Question: which of these 10 crystals that contain silicon reaches a band gap of 5.419 eV, within 0.200 eV? I answer it by calculating candidates one by one with optB88-vdW in VASP. The geometries come from a prior relaxation with PBE. The mean atomic mass of each candidate is already known and listed below.

| candidate | structure | mean atomic mass (u) |
|---|---|---|
| SiGe | Pnma | 50.4 |
| Pd2SiGe | Pmc2_1 | 78.4 |
| TiSi | Pnma | 38.0 |
| SiO2 | P6_222 | 20.0 |
| TaPt2Si | Pmc2_1 | 149.8 |
| SiGe | R3m | 50.4 |
| SiO2 | Pna2_1 | 20.0 |
| Si9Ge | Cm | 32.5 |
| Si7Sn5 | P3m1 | 65.8 |
| MgCu2SiO4 | P-3m1 | 30.4 |

In earlier results for crystals that contain silicon, the band gap is mostly smaller when the mean atomic mass is higher. This tells me which candidate to try. The first candidate is Pd2SiGe. Its band gap is 0.000 eV. The value is too low, so the next candidate is SiO2 (P6_222), with a lower mean atomic mass of 20.0 u. It yields 5.349 eV. The result is within the tolerance, so this is the crystal I wanted.